The task is to find, among 12 crystals of space group Pm-3m that contain oxygen, a crystal with a mean nearest-neighbour distance of 2.56 Å, give or take 0.03 Å. We compute the candidates one by one with MACE-MPA-0+D3(BJ) in MACE.

We already have the mean atomic mass for each crystal, listed below.

| candidate | mean atomic mass (u) |
|---|---|
| Ca3SiO | 32.9 |
| Ca3ZnO4 | 31.2 |
| MgZn3O4 | 35.6 |
| Sr3GeO | 70.3 |
| Ca3GeO | 41.8 |
| Mg3CdO4 | 31.2 |
| Ca3SnO | 51.0 |
| Sr3ZnO4 | 49.0 |
| K3AuO | 66.1 |
| Mg3ZnO4 | 25.3 |
| Sr3SnO | 79.5 |
| K8SeO3 | 36.6 |

In crystals of space group Pm-3m that contain oxygen, a larger mean nearest-neighbour distance mostly goes with a higher mean atomic mass, according to earlier results. This guides the search.

First candidate: Ca3SnO, with 2.60 Å. This is too high, so we pick a crystal with a lower mean atomic mass: Ca3GeO, at 41.8 u. It gives 2.56 Å. This is the crystal we wanted. We stop here.